Among 10 crystals of space group P-3m1 that contain sulfur, I search for an elastic constant C13 of 13 GPa within 1 GPa, using PET-MAD-S 1.6+D3(BJ) in UPET for one candidate after another.

From earlier calculations, I already have the formation energy for every candidate:

| candidate | formation energy (eV/atom) |
|---|---|
| MoSeS | -0.903 |
| Pt3SnS8 | -0.563 |
| ZrSn3S8 | -0.894 |
| PtSn3S8 | -0.586 |
| Hf3Se2S4 | -1.781 |
| In2SeS | -0.712 |
| WSeS | -0.812 |
| Ga2SeS | -0.757 |
| HfSnSe2S2 | -1.070 |
| LiSbS2 | -0.799 |

I chose candidates with this in mind: among crystals of space group P-3m1 that contain sulfur, earlier results show that the elastic constant C13 is mostly higher where the formation energy is higher.

The first candidate is Pt3SnS8, with an elastic constant C13 of 23 GPa.

Too high, so next comes HfSnSe2S2 with a lower formation energy of -1.070 eV/atom, giving 11 GPa.

Drawing a straight line through the last two results, I expect the target at a formation energy of about -0.986 eV/atom. MoSeS, with -0.903 eV/atom, is nearest and gives 4 GPa.

Contrary to the rule of thumb, MoSeS took the value further from the target. The formation energy clearly does not decide everything, and I go on. To bring the value up, I pick In2SeS, with a higher formation energy (-0.712 eV/atom), and get 14 GPa.

It matches the target of 13 GPa, so the search ends with this crystal.